The task is to find, among 16 crystals that contain phosphorus, one with a band gap of 5.721 eV to within 0.080 eV. Candidates are calculated one by one with RPBE in VASP 6.6.1. The calculations start from structures relaxed beforehand with PBE. Each candidate's mean atomic mass, known beforehand, is given in the table below.

```
candidate,mean atomic mass (u)
LaFe4P12 (Im-3),43
AlIn2As2P (Imm2),73
AlP (wurtzite),29
Ga2InAs2P (P3m1),73
Ta2AsP (Imm2),117
Al3AsP2 (Cm),36
BaZnPF (P4/nmm),63
TaNb2P3 (Amm2),77
AlIn2AsP2 (Imm2),66
AlPO4 (P3_221),20
Al3AsP2 (Imm2),36
Al3AsP2 (Cc),36
Mn3FeP4 (Pm),43
AlInAsP (P3m1),62
AlIn3P2N2 (Amm2),58
Al6AsP5 (P31m),33
```

For crystals that contain phosphorus, earlier calculations indicate that the band gap is mostly smaller where the mean atomic mass is higher. The selection of candidates follows this trend.

Starting with Al3AsP2 (Cm), one obtains 1.581 eV.

The result falls short of the target. The next candidate is therefore AlP, whose mean atomic mass is lower at 29 u, and it yields 2.046 eV.

The value lies below the target, so AlPO4, whose mean atomic mass of 20 u is lower, is calculated next, giving 5.732 eV.

That result is within the tolerance, and this crystal is therefore the one sought.